At which biaxial strain in its plane does the ionisation energy of Sb2S3 (single layer) come to 6.584 eV, within 0.004 eV? This was determined from HSE06 calculations performed in VASP. The structures were not relaxed in this step but had already been optimised with PBE. Runs are available at -2, -1, 0, +1 and +2 % and at no other settings.

The first calculation, at 0 %, gave 6.603 eV. With the value too high and only one run available, the direction was uncertain, so a second calculation was carried out at +2 %. It gave 6.622 eV. The last two results, joined by a straight line, point to about -2.0 %. A calculation at the nearest available setting, -2 %, gave 6.542 eV. Since the target falls between the values obtained at -2 % and 0 %, we chose -1 %, which lies between them, and obtained 6.583 eV. With this value inside the tolerance, the search was concluded.